I ask which of 11 crystals that contain mercury has a density of 6.41 g/cm³, within 0.07 g/cm³, and calculate the density for one candidate at a time with PET-OMAD-S+D3(BJ) in UPET. The table below gives the known mean atomic mass of all candidates.

| candidate | structure | mean atomic mass (u) |
|---|---|---|
| Cd3HgTe4 | P3m1 | 131.0 |
| Cd2Hg2Te3S | Pm | 130.1 |
| Hg6Te3SeS2 | P31m | 144.1 |
| ZnHgS2 | P6_3mc | 82.5 |
| ZnHgSe2 | P3m1 | 106.0 |
| Zn3CdHg2Te3Se3 | P31m | 110.8 |
| HgSe | wurtzite | 139.8 |
| MgZnHgS3 | P3m1 | 64.4 |
| ZnHgTeSe | P3m1 | 118.1 |
| Zn5HgTe3Se3 | P3m1 | 95.6 |
| Na2HgO2 | I4/mmm | 55.7 |

I choose candidates with the help of earlier results for crystals that contain mercury: in these, the mean atomic mass and the density mostly rise together, so a higher mean atomic mass points to a higher density.

I start with Cd3HgTe4 and obtain 6.58 g/cm³. The value exceeds the target. Next comes Cd2Hg2Te3S, with a lower mean atomic mass of 130.1 u, and it gives 7.03 g/cm³. This goes against the rule: Cd2Hg2Te3S lies further from the target than before. So mean atomic mass alone does not settle the matter, and I continue. To bring the value down I take Zn3CdHg2Te3Se3, whose mean atomic mass of 110.8 u is lower. It yields 6.77 g/cm³. Drawing a straight line through the two latest results, I expect the target at a mean atomic mass of roughly 84.1 u. Among those left, ZnHgS2, at 82.5 u, is nearest, and I obtain 6.40 g/cm³. This crystal fits 6.41 g/cm³, and it ends the search after four runs.